### Which biaxial strain in the (0001) plane gives GaAlN2 (R3m) the wanted band gap

The target was a band gap of 4.470 eV for GaAlN2 (R3m), within 0.020 eV, reached by varying the biaxial strain in the (0001) plane. The calculations used PBE0@PBE in GPAW. All structures were taken from prior relaxations with PBEsol. Runs were possible only at -1.6, -0.8, 0, +0.8 and +1.6 %.

Run 1 was made at 0 % and gave 4.665 eV. Too high, but one point did not fix the direction. A second run at -1.6 % gave 4.794 eV. The last two results, joined by a straight line, pointed to about +2.42 %. The nearest setting was +1.6 %, which gave 4.473 eV. This was close enough to 4.470 eV to end the search. In total it took three runs.